Out of 12 crystals that contain magnesium, which has an elastic constant C44 of 76 GPa, within 3 GPa? I computed candidates one after another with MACE-MPA-0+D3(BJ) in MACE.

Each candidate's formation energy, from earlier calculations:

| candidate | formation energy (eV/atom) |
|---|---|
| MgZnGe2O6 (R3) | -2.087 |
| Mg2ZnTe2S (P3m1) | -0.725 |
| MgZnSn2O6 (R3) | -2.053 |
| Mg2Zn5O7 (R3m) | -1.928 |
| Mg3ZnGe2O8 (P-3m1) | -2.284 |
| MgSn3O4 (I4mm) | -1.710 |
| BaNa2MgN2O8 (P-3) | -1.420 |
| MgZnSi2O6 (R3) | -2.675 |
| Mg2TiGeO6 (R3) | -2.758 |
| Mg3Zn2CdTe6 (P3m1) | -0.575 |
| Mg6TeSeO12 (R-3) | -2.281 |
| MgSn3O4 (P4mm) | -1.718 |

Going by past results for crystals that contain magnesium, those with a higher formation energy mostly show a lower elastic constant C44, and the candidate is chosen accordingly.

First candidate Mg2ZnTe2S, result 9 GPa.

As the value fell short of the target, Mg6TeSeO12, whose formation energy is lower at -2.281 eV/atom, was calculated next and gave 76 GPa.

That is the one, so no further candidates need to be checked.